The question is at which biaxial strain in the (001) plane the density of PtS (P4_2/mmc) comes to 10.21 g/cm³, within 0.01 g/cm³. It was answered by calculations with PET-MAD-S 1.6 using UPET 0.3.1. No settings other than -0.75, 0, +0.75 and +1.5 % can be used in the calculations.

The search was begun at +0.75 %, where 10.03 g/cm³ was obtained. Because stretching a crystal usually lowers its density, a value that is too low indicates on which side the next setting should lie. Accordingly, −0.75 % was tried, with a result of 10.21 g/cm³. The value agrees with the target of 10.21 g/cm³ within the tolerance, and the search was therefore stopped after two runs.